At which pressure does the density of CaZrAl2O6 (R32) reach 4.759 g/cm³, within 0.005 g/cm³? To answer this I ran calculations with rigid-ion Morse in LAMMPS 22 Jul 2025. As it stands, we can compute results at 0, 1.5, 3 and 4.5 GPa and at no other settings.

The first run, at 0 GPa, gave 4.695 g/cm³. It is known that pressure raises the density. As the value was too low, the next run used 1.5 GPa, and the result was 4.729 g/cm³. Drawing a straight line through the last two results, one arrives at about 2.8 GPa. The closest setting available is 3 GPa, and it gave 4.762 g/cm³. As this is within the tolerance, no further runs were needed. The search took three runs in total.

Below is a table of all the runs mentioned, kept in their original order.

```
pressure (GPa)  density (g/cm³)
0                         4.695
1.5                       4.729
3                         4.762
```